**Which of the crystals that contain aluminium has the wanted band gap**

Which of these 9 crystals that contain aluminium has a band gap of 0.49 eV, within 0.08 eV? I answered this with r2SCAN+rVV10 calculations in VASP 6.6.1, one candidate after another. The crystal structures were relaxed beforehand with PBEsol, not with the method used here. The mean atomic mass is already known for every candidate and is listed below.

```
candidate   structure  mean atomic mass (u)
ScAlB2N4         P3m1                 18.70
Al2GaInSb4         Pm                 90.69
GaAlP2            R3m                 39.66
MnAlFe2       Heusler                 48.40
Al3Pt5           Pbam                132.04
AlGa2InAs4      P-42m                 72.62
Sc2AlGa3N6       P31m                 34.18
Al2GaIn2N5         Cm                 42.34
AlAg          WC type                 67.43
```

Among crystals that contain aluminium, a higher mean atomic mass has mostly gone with a smaller band gap in earlier results, so I let that guide which candidate to try. I start with GaAlP2, which gives 1.83 eV. To bring the value down I go to a higher mean atomic mass: Al2GaInSb4 at 90.69 u gives 0.53 eV. That matches the target of 0.49 eV, so the search ends here after two runs.